Which pressure gives SrMnSn (P4/nmm) a change in volume per atom of −4.252 %, within 0.100 %? Runs with r2SCAN in VASP 6.6.1 are carried out until this is settled. The setup permits calculations at 0.5, 1, 1.5 and 2 GPa, and no other values can be chosen.

The run at 1 GPa serves as a starting point and gives −2.285 %. This is too high. Since a single run does not show in which direction to proceed, a second run is made at 1.5 GPa. It gives −3.281 %. According to a straight line through the last two points, the target lies at roughly 1.99 GPa. At 2 GPa, the nearest available setting, the value is −4.223 %. The result falls within the tolerance, and the search stops after three runs.

The following table records each of the preceding runs, arranged in the order in which they were made.

\begin{tabular}{lr}
\hline
pressure (GPa) & change in volume (\%) \\
\hline
1 & -2.285 \\
1.5 & -3.281 \\
2 & -4.223 \\
\hline
\end{tabular}